We search 10 crystals that contain bismuth for one with an effective electron mass of 0.53 mₑ, allowing 0.02 mₑ either way. Each candidate is calculated on its own, with PBE+D3(BJ) in SIESTA. The table below lists the minimum direct gap for each candidate, taken from earlier calculations.

\begin{tabular}{lr}
\hline
candidate & minimum direct gap (eV) \\
\hline
LaBiI2O2 (P4mm) & 1.837 \\
Bi2IClO2 (Pmn2\_1) & 2.163 \\
K2Mg2BiSb (P4mm) & 0.975 \\
Li2Bi2SO3 (Imm2) & 1.879 \\
Rb2Mg2BiSb (P4mm) & 0.877 \\
Li3Bi (Fm-3m) & 1.254 \\
Ba2NaLiBi2 (P-62m) & 0.525 \\
CaSnBi2O6 (R-3) & 2.402 \\
CaMg2Bi2 (P-3m1) & 0.611 \\
AgBiO2 (R-3m) & 1.995 \\
\hline
\end{tabular}

Earlier results tell us something useful about crystals that contain bismuth: when the minimum direct gap is larger, the effective electron mass is mostly larger as well. This guides which candidate we pick. Our first candidate, Ba2NaLiBi2, gives 0.09 mₑ. We are below the target, which points to a larger minimum direct gap. The next candidate is Li3Bi, with a minimum direct gap of 1.254 eV, and it gives 0.34 mₑ. If we draw a straight line through the last two results, the target falls at a minimum direct gap of about 1.808 eV. The closest remaining candidate is LaBiI2O2 (1.837 eV), which gives 0.22 mₑ. The result for LaBiI2O2 moved away from the target, against the rule of thumb. So the minimum direct gap does not decide everything here, and we carry on with the search. To bring the value up, we go to a crystal with a larger minimum direct gap: CaSnBi2O6, at 2.402 eV. This gives 0.54 mₑ. That is the crystal we wanted. The search ends here.